The task is to find, among 11 crystals of two elements, one with a density of 4.1 g/cm³ (within 0.3 g/cm³). Candidates are calculated one by one using PBE+D4 in GPAW 26.7.0. For guidance, here is the known mean atomic mass of each candidate.

```
candidate	structure	mean atomic mass (u)
SbAs	R3m	98.34
AuSn	NiAs type	157.84
AlCl	rock salt	31.22
HoSe	rock salt	121.95
SiO2	R32	20.03
TiSe2	CdI2 type	68.60
MoSi2	I4/mmm	50.71
GaAs	Cmmm	72.32
BP	zinc blende	20.89
SrO	rock salt	51.81
ZnS	wurtzite	48.72
```

Among crystals of two elements, a higher mean atomic mass has mostly gone with a higher density in earlier results. That guides the choice here.

The search opens with AuSn, whose density is 11.4 g/cm³. The last result sits above the target. Next comes ZnS, with its lower mean atomic mass of 48.72 u, and it gives 4.2 g/cm³. This is the crystal we were looking for, so the search stops here.